The aim is to find the pressure that brings the lattice parameter a of AlIn2As2P (Cm) to 13.5527 Å within 0.0100 Å, using LDA calculations performed in VASP. The available runs are restricted to the settings 0, 1.5, 3 and 4.5 GPa.

The initial run is made at 0 GPa and gives 13.6400 Å. The last value was too high. Because pressure usually shortens the lattice parameters, the search continued at 3 GPa, where the value is 13.4596 Å. Drawing a straight line through the two most recent results gives about 1.5 GPa for the target. The run at 1.5 GPa, the nearest available setting, gives 13.5465 Å. This lies within the tolerance, and the search is complete after three runs.

The runs described above are listed below in the order in which they were performed.

| pressure (GPa) | a (Å) |
|---|---|
| 0 | 13.6400 |
| 3 | 13.4596 |
| 1.5 | 13.5465 |